The search covers 14 crystals of the Cu3Au type that contain carbon for a lattice parameter a of 3.279 Å, within 0.050 Å. Each candidate is run separately with PBE in VASP 6.6.1.

Known mean atomic mass of the candidates:

| candidate | mean atomic mass (u) |
|---|---|
| Pd3C | 82.82 |
| PC3 | 16.75 |
| Sn3C | 92.04 |
| Zn3C | 52.04 |
| AlC3 | 15.75 |
| Si3C | 24.07 |
| Nb3C | 72.68 |
| K3C | 32.33 |
| MoC3 | 33.00 |
| Mg3C | 21.23 |
| Ti3C | 38.90 |
| PtC3 | 57.78 |
| Cd3C | 87.31 |
| Mo3C | 74.97 |

Since a higher mean atomic mass has mostly meant a larger lattice parameter a for crystals of the Cu3Au type that contain carbon in earlier results, the next candidate is picked by its mean atomic mass.

First up is Mo3C, at 3.760 Å. This is too high. The next candidate should have a lower mean atomic mass. Zn3C, at 52.04 u, gives 3.707 Å. The result is too high. Next comes MoC3, whose mean atomic mass is lower (33.00 u). It gives 3.235 Å. That matches the target of 3.279 Å, so this is the crystal sought, found after three runs.